This section records a search for the pressure at which the lattice parameter a of SrHfTi2O6 (R32) equals 5.527 Å to within 0.002 Å. All runs used SevenNet-0 in SevenNet. My runs can be set up at 0, 1.5, 3 and 6 GPa and nowhere else.

My first run was at 0 GPa, and the result is 5.551 Å. So far the value is too high. Since pressure usually shortens the lattice parameters, I moved to 1.5 GPa, which gives 5.538 Å. Taking the last two runs and joining them by a straight line gives about 2.8 GPa for the target. Running 3 GPa, the closest available, gives 5.526 Å. I accepted this value, since it lies within the tolerance, and made no further runs.